## Finding the biaxial strain in the (11-20) plane at which Al2O3 (R-3c) reaches a given band gap

At which biaxial strain in the (11-20) plane does Al2O3 (R-3c) have a band gap of 5.706 eV, within 0.030 eV? The calculations below, done with PBE in VASP 6.6.1, answer this. Runs are possible only at 0, +0.75, +1.5 and +2.25 %.

Starting at 0 % gives 5.853 eV. With the first run at the limit of the range giving a value that was too high, every remaining setting lies on one side of it. Next in line was +0.75 %, which gave 5.702 eV. This meets the target of 5.706 eV within the tolerance, and the search stops after two runs.